For HfSi2GeO8 (Imm2), the question is which biaxial strain in the (001) plane yields a band gap of 2.488 eV within 0.009 eV. Calculations with PBEsol, carried out in SIESTA, provide the answer. Calculations are available only at the following settings: -2, -1, 0, +1 and +2 %.

We begin at +2 %, where the calculation yields 2.425 eV.

Starting from an end setting, the search obtained a value below the target, so only settings on the opposite side remain under consideration. Of these, 0 % is taken next and gives 2.513 eV.

Fitting a straight line to the last two results gives an estimate of about +0.6 %. The nearest available choice is +1 %, where the calculation returns 2.467 eV.

No available setting meets the target of 2.488 eV within the tolerance. The results for the neighbouring settings 0 % and +1 % bracket it, but both miss. Of the two, +1 % comes closest, giving 2.467 eV, and linear interpolation places the target at roughly +0.5 %.